For CoRuSi4 (R-3m), the pressure is varied until the mean nearest-neighbour distance comes to 2.3103 Å, within 0.0020 Å. The calculations use PBE in VASP 6.6.1. No settings other than 0, 3, 6 and 12 GPa can be run.

Run 1, at 0 GPa: 2.3238 Å. Because pressure usually brings the atoms closer together, a value that is too high calls for a move toward 6 GPa. That run gives 2.2993 Å. A straight line through the last two runs reaches the target at about 3.3 GPa. The nearest available setting is 3 GPa, which gives 2.3111 Å. With 2.3111 Å at 3 GPa, the target is met after three runs.

All runs from the text above, in order of execution, are collected in the table below.

```
pressure (GPa)  mean nearest-neighbour distance (Å)
0                                            2.3238
6                                            2.2993
3                                            2.3111
```